For PbS (rock salt), we search for the biaxial strain in the (111) plane that yields a volume per atom of 26.488 Å³ within 0.060 Å³, running PW91 calculations in GPAW 26.7.0. Runs are available at -1.5, 0, +1.5 and +3 % and at no other settings.

The first run, at 0 %, gives 26.916 Å³.

The search now has a value that is too high. Because stretching a crystal usually gives it more volume, it turns to -1.5 %, and this run produces 26.506 Å³. With this result inside the tolerance, the search concludes.